Using GFN1-xTB in tblite 0.8.0, we search for the biaxial strain in the (100) plane at which the density of Ge5Sn (Imm2) comes to 5.133 g/cm³, allowing a deviation of 0.010 g/cm³. We can run the calculation only at 0, +0.8, +1.6 and +2.4 %.

We begin at 0 % and obtain 5.251 g/cm³.

So far the value is too high. Given that stretching a crystal usually lowers its density, the search turns to +0.8 %, where the calculation yields 5.202 g/cm³.

Drawing a straight line through the last two results, we expect the target at about +1.93 %. The nearest setting we can use is +1.6 %, which yields 5.152 g/cm³.

The last step goes the right way but not far enough, so we move on to +2.4 %. It gives 5.103 g/cm³.

Between the neighbouring settings +1.6 % and +2.4 % the result passes the target of 5.133 g/cm³, but neither of them lands within the tolerance. The nearest result belongs to +1.6 % and equals 5.152 g/cm³. A straight line through both results meets the target at roughly +1.91 %.

The runs discussed so far are summarised in the following table, in chronological order.

```
strain (%),density (g/cm³)
0,5.251
0.8,5.202
1.6,5.152
2.4,5.103
```